At which biaxial strain in the plane normal to [001] does ZrSe2 (CdI2 type) attain a shortest interatomic distance of 2.64 Å, within 0.01 Å? The question was addressed by a series of PBEsol calculations in the unnamed plane-wave code. Calculations are available only at -2.5, 0, +2.49 and +4.26 %.

At 0 %, the first calculation yielded 2.66 Å.

Because stretching a crystal usually moves its atoms apart, a result that is too high indicates on which side the next setting lies. −2.5 % was therefore run, giving 2.64 Å.

The required value of 2.64 Å is reproduced within the tolerance. No further settings were tried.